A target band gap among crystals that contain nitrogen

To find which of 11 crystals that contain nitrogen reaches a band gap of 2.8 eV within 0.1 eV, calculations with TPSS in VASP are made candidate by candidate. For every candidate the mean atomic mass is already known, as listed below.

```
candidate          mean atomic mass (u)
AlBN2 (R3m)                       16.45
V4CN3 (Pm-3m)                     32.23
ScN (zinc blende)                 29.48
TiTaN (P4/nmm)                    80.94
AlN (wurtzite)                    20.49
HfSi4GeN8 (R3m)                   33.97
Hf2SN2 (P-3m1)                    83.41
Hf3N4 (Fd-3m)                     84.50
Ta2NbN3 (P-6)                     82.80
TaNbN (P4/nmm)                    95.95
TaNbN2 (Imm2)                     75.47
```

The choice is guided by earlier results for crystals that contain nitrogen: in these, a higher mean atomic mass mostly comes with a smaller band gap.

For Hf2SN2, the first candidate, the result is 0.9 eV. The value falls short, so the choice falls on a lower mean atomic mass: HfSi4GeN8 (33.97 u) yields 1.6 eV. That is too low, so a crystal with a lower mean atomic mass comes next: AlN, whose mean atomic mass is 20.49 u. It gives 4.1 eV. By a linear estimate from the last two results, the target corresponds to a mean atomic mass of about 27.50 u. The closest remaining candidate, ScN at 29.48 u, gives 2.4 eV. Taken together, the results so far and the rule guiding the search place the sought crystal at a mean atomic mass between 20.49 u and 29.48 u. None of the candidates not yet computed falls in that range, so the search closes after four runs without a match. The nearest value came from ScN, at 2.4 eV.